# Finding the biaxial strain in the (001) plane that gives Ti3MoSi4 (Pm) a chosen volume per atom

We look for the biaxial strain in the (001) plane at which the volume per atom of Ti3MoSi4 (Pm) reaches 14.44 Å³ within 0.02 Å³, and answer this with SevenNet-l3i5 calculations in SevenNet. Calculations are possible at -4.5, -3, -1.5 and 0 % and at no intermediate or further settings.

The search begins at 0 %, where the result is 14.74 Å³. The current result is too high. It is known that stretching a crystal usually gives it more volume. The search accordingly steps to −1.5 %, where the value becomes 14.59 Å³.

A straight line through the two latest results crosses the target near −3.0 %. We therefore calculate at −3 %, the nearest setting, and get 14.45 Å³. This lies within the tolerance of the target, so the search ends.